Using VASP 6.6.1 with PBEsol, runs at several settings were made to find the strain along [110] under uniaxial stress at which the uniaxial stress of Sc3AlN4 (P4/mmm) is -6.81 GPa, within 1.00 GPa. Only the settings -2.4, -1.2, +1.2 and +2.4 % were available for the runs.

The search begins at +2.4 %, where the result is 7.57 GPa.

It is known that more stretching needs more tensile stress. As the current value was too high, this pointed towards +1.2 %, and that run returned 4.04 GPa.

According to a straight line through the last two points, the target lies at about -2.5 %. The nearest setting that can be used is -2.4 %, which gives -10.07 GPa.

A linear estimate from the last two runs puts the target near -1.6 %, so I chose the nearest available setting, -1.2 %, where the result is -4.67 GPa.

Neither -2.4 % nor -1.2 % meets the tolerance, although the target of -6.81 GPa lies between their results and the two settings are neighbours. The closest result is -4.67 GPa, from -1.2 %. Drawing a straight line between both results gives about -1.7 % for the target.